I looked for the strain along [001] under uniaxial stress at which the volume per atom of Si7Ge (Pm) reaches 20.326 Å³, within 0.030 Å³, by calculating it with PET-MAD-S 1.6 in UPET. Only -2.4, -1.2, 0, +1.2 and +2.4 % can be used as settings.

I started at 0 %, which gives 20.480 Å³. The value so far is too high. Since stretching a crystal usually gives it more volume, I moved to -1.2 %, which gave 20.340 Å³. That is close enough to the target of 20.326 Å³, and no further runs were needed.